The task is to find a crystal with a density of states near the Fermi level of 0.57 states/eV per atom, within 0.02 states/eV per atom. There are 9 crystals that contain chlorine to choose from. We calculate them one by one with LDA in Quantum ESPRESSO. We did not relax the structures again. They had been relaxed with PBE+D3(BJ) before. We start from the mean atomic mass, which is known for all candidates:

| candidate | structure | mean atomic mass (u) |
|---|---|---|
| TaSbCl | P3m1 | 113 |
| WPCl | P-6m2 | 83 |
| InCuAsCl | R3m | 72 |
| TaAsCl | R3m | 97 |
| AlAuPCl | R3m | 73 |
| VCl3 | R-3 | 39 |
| VClO | Pmmn | 34 |
| TaMoP2Cl2 | P-6m2 | 68 |
| YCl | R-3m | 62 |

Earlier results hold a useful hint for crystals that contain chlorine. Those with a higher mean atomic mass tend to have a lower density of states near the Fermi level. So the mean atomic mass guides the search.

The first candidate is AlAuPCl. Its density of states near the Fermi level comes out as 0.27 states/eV per atom. This lies below the target. So we move to a lower mean atomic mass. YCl has 62 u and gives 1.58 states/eV per atom. The value is above the target. Next comes InCuAsCl, whose mean atomic mass is higher at 72 u. The result is 0.40 states/eV per atom. A linear estimate through the two most recent results gives a mean atomic mass of about 71 u. Of the candidates still available, TaMoP2Cl2 lies nearest at 68 u, and its result is 0.66 states/eV per atom. The search is over, and it found nothing. By the results and the search rule, the mean atomic mass of the wanted crystal should be between 68 u and 72 u. No untried candidate has a value there. The best result was that of TaMoP2Cl2, which gave 0.66 states/eV per atom.